This section searches 12 crystals that contain hafnium for a crystal with a minimum direct gap of 4.22 eV, to within 0.10 eV. Each candidate in turn is calculated in VASP with r2SCAN.

Earlier calculations give the formation energy of each candidate, as listed in the following table.

```
candidate      structure  formation energy (eV/atom)
HfSi2C3             P3m1                      -0.198
BaCaZrHfO6           I-4                      -3.650
KHf2BiS6          P4/mmm                      -1.200
HfTiO4           P-42_1m                      -3.608
HfGa4Si2GeO14         Cm                      -2.496
HfSi2PbO8           Imm2                      -2.483
HfSnPb2O6          Fm-3m                      -2.224
HfSnPb2O6           Pmm2                      -2.241
SrHfAl2O6            R32                      -3.343
Sr2HfTiO6           I4/m                      -3.604
HfSnO4                Cm                      -2.795
Y2HfTiO7              Cm                      -3.722
```

Among crystals that contain hafnium, a higher formation energy has mostly gone together with a smaller minimum direct gap in earlier results, and the search makes use of this.

1. We begin with HfSi2C3, which gives 0.85 eV.
2. The result lies below the target. The next candidate therefore has a lower formation energy, namely SrHfAl2O6 at -3.343 eV/atom, and gives 4.35 eV.
3. Since the value exceeds the target, the search moves to HfSnO4, whose formation energy of -2.795 eV/atom is higher. Its result is 3.61 eV.

No further candidate remains whose formation energy lies between -3.343 eV/atom and -2.795 eV/atom, the range in which the results so far and the rule of the search locate a crystal with 4.22 eV. The best approach to it was made by SrHfAl2O6, at 4.35 eV, and the search is concluded.